## WTe2 (P6_3/mmc): adjusting biaxial strain in the (0001) plane to reach a given mean nearest-neighbour distance

Target: a mean nearest-neighbour distance of 2.734 Å for WTe2 (P6_3/mmc), to within 0.001 Å, by varying the biaxial strain in the (0001) plane. Calculations were done with PBE+rVV10L in VASP 6.6.1. We can carry out calculations at -4.5, -3, -1.5 and 0 %, and at no other settings.

A first calculation at -4.5 % yields 2.712 Å. The current value is too low. As stretching a crystal usually moves its atoms apart, -1.5 % is the sensible next step, and it gives 2.726 Å. The last two points, joined by a straight line, meet the target at about +0.2 %. We used 0 %, the nearest setting, which gives 2.734 Å. Close enough to 2.734 Å, so the search is complete.